### On the biaxial strain in the (001) plane at which CdCu2SnO4 (C2/m) attains a prescribed volume per atom

We seek the biaxial strain in the (001) plane at which CdCu2SnO4 (C2/m) attains a volume per atom of 14.677 Å³, within 0.020 Å³, using MACE-MPA-0 calculations in MACE. Calculations are, however, available only at -1.5, -0.75, 0, +0.75 and +1.5 %, so the answer must be drawn from these settings alone.

The calculation at 0 % returns 14.747 Å³. Because stretching a crystal usually gives it more volume, a value that is too high indicates which side of the range to explore. The next run, at -0.75 %, yields 14.631 Å³. Between the neighbouring settings -0.75 % and 0 % the result passes through the target of 14.677 Å³, but neither setting brings it within the tolerance. The nearest result is that of -0.75 %, namely 14.631 Å³. Interpolating linearly, the target would be reached at approximately -0.45 %.